We determine the pressure at which the change in volume per atom of Mg2Sn (antifluorite) reaches -5.621 % to within 0.300 %, using SCAN calculations in VASP. The settings considered here are limited to 1.5, 3, 4.5 and 6 GPa.

An initial run at 4.5 GPa yields -7.980 %. With the result too low and only one point available, the trend cannot be inferred, so we also calculate at 6 GPa, obtaining -10.029 %. The last two runs, joined by a straight line, indicate a setting of about 2.8 GPa. The nearest available choice is 3 GPa, returning -5.686 %. As this matches -5.621 % within the tolerance, the procedure is complete after three runs.

The runs are tabulated below in the order in which they were made.

```json
[
  {"pressure (GPa)": 4.5, "change in volume (%)": -7.980},
  {"pressure (GPa)": 6, "change in volume (%)": -10.029},
  {"pressure (GPa)": 3, "change in volume (%)": -5.686}
]
```